At which strain along [110] under uniaxial stress does the minimum direct gap of Sr2HfTiO6 (I4/m) reach 2.691 eV, within 0.004 eV? We answer this with PBE calculations in VASP 6.6.1. The settings available for the runs are -1, 0, +1 and +2 %, and no others.

Run one is at 0 %. It gives 2.672 eV. That is too low. One run does not show which way to go, so a second run follows at +1 %. It gives 2.639 eV.

Following a straight line through the two latest results, the target should lie near -0.6 %. The run at -1 %, the nearest setting, gives 2.691 eV. This meets the target of 2.691 eV within the tolerance. The search is complete.